# Which of the crystals that contain nitrogen reaches the wanted minimum direct gap?

We search 11 crystals that contain nitrogen for one with a minimum direct gap of 1.128 eV, within 0.080 eV, and calculate the minimum direct gap with r2SCAN in GPAW for one candidate at a time. The crystal structures come from an earlier relaxation with PBE. Each candidate comes with a known mean atomic mass, listed below.

```
candidate,mean atomic mass (u)
Cd2SiSnN4 (Pc),53.5
ZnGeN2 (P2_1/c),41.5
Ge3N4 (I-43d),39.1
MgSiN2 (P3m1),20.1
Y3Al3In2N8 (Pm),43.1
YAlGa2N4 (P-42m),38.9
ScInN2 (P4/mmm),46.9
ScAlIn2N4 (Cm),44.7
Al3GaB2N6 (P3m1),21.4
AlGaIn2N4 (P3m1),47.8
ScInN2 (R-3m),46.9
```

For crystals that contain nitrogen, earlier results show that the minimum direct gap mostly falls as the mean atomic mass rises, with a higher mean atomic mass giving a smaller minimum direct gap. This steers the search.

We start with AlGaIn2N4, which gives 0.687 eV. To bring the value up, we take Y3Al3In2N8, a crystal with a lower mean atomic mass of 43.1 u. The result is 1.699 eV. A linear estimate from the last two results suggests a mean atomic mass of roughly 45.8 u. The closest remaining candidate is ScAlIn2N4, with 44.7 u, whose calculation yielded 1.635 eV. Too high. We therefore turn to ScInN2 (P4/mmm), whose mean atomic mass is higher at 46.9 u, and obtain 1.170 eV. This is the crystal in question, and the search ends after four runs.